9 films with (100) faces that contain arsenic are candidates. Target ionisation energy: 5.497 eV, within 0.020 eV. Each is calculated in turn with LDA in SIESTA 5.4.2. All structures had been relaxed with PBE before these calculations.

The band gap of each candidate is known from earlier calculations.

| candidate | crystal structure | film | band gap (eV) |
|---|---|---|---|
| Al3Ga2Sb4As(100) | Imm2 | 4.3 Å | 0.829 |
| Al2Ga3As5(100) | Imm2 | 4.1 Å | 1.765 |
| Al5AsP4(100) | I-4 | 13.2 Å | 0.399 |
| YZnAsO(100) | P4/nmm | 5.9 Å | 0.456 |
| Al2Ga3Sb2As3(100) | I-4m2 | 4.2 Å | 1.050 |
| In5Sb2As3(100) | Imm2 | 4.5 Å | 1.308 |
| AlIn2SbAs2(100) | Imm2 | 6.5 Å | 0.331 |
| GaAlAs2(100) | Pmn2_1 | 6.1 Å | 0.910 |
| Al2GaAs3(100) | Imm2 | 6.1 Å | 0.339 |

Earlier results for films with (100) faces that contain arsenic show that those with a larger band gap mostly have a higher ionisation energy. This guides the choice. The first candidate, YZnAsO(100), gives 3.572 eV. That is too low, so the next candidate has a larger band gap: Al2Ga3As5(100), with 1.765 eV. It gives 5.498 eV. It is within tolerance, so this is the crystal sought.